**Selection of a crystal with a prescribed volume per atom from crystals that contain oxygen**

The aim is to identify, among 12 crystals that contain oxygen, a crystal whose volume per atom is 13.6 Å³ to within 0.2 Å³. Candidates are calculated one after another with PET-OMAD-S using UPET.

Listed below is the mean atomic mass of each candidate, which is known beforehand.

```
candidate   structure  mean atomic mass (u)
MgZnO2           R-3m                 30.42
NbVO5              Cm                 31.98
Sc2PbB2O7         R32                 35.89
SrRu2O6         P-31m                 42.86
YAlO3        P6_3/mmc                 32.78
SrSb2O6         P-31m                 47.46
AlCo2CuO4        C2/m                 34.05
AlGa3O6            Cm                 33.21
MoTe3O12          R-3                 41.92
W3TeO12          Amm2                 54.44
Ba2CaHf3O9       Amm2                 66.28
CaMgO2           Pmmn                 24.10
```

Among crystals that contain oxygen, a higher mean atomic mass has mostly gone with a larger volume per atom in earlier results, and the search uses this as a guide.

The first candidate is AlGa3O6, with a volume per atom of 10.3 Å³. Since the result is below target, SrSb2O6 is chosen for its higher mean atomic mass of 47.46 u. It gives 14.6 Å³. On a straight line through the last two points, the target corresponds to a mean atomic mass of approximately 44.15 u. The nearest remaining crystal, SrRu2O6 (42.86 u), gives 13.5 Å³. This value lies within the tolerance, which identifies the crystal sought. The search stops after three runs.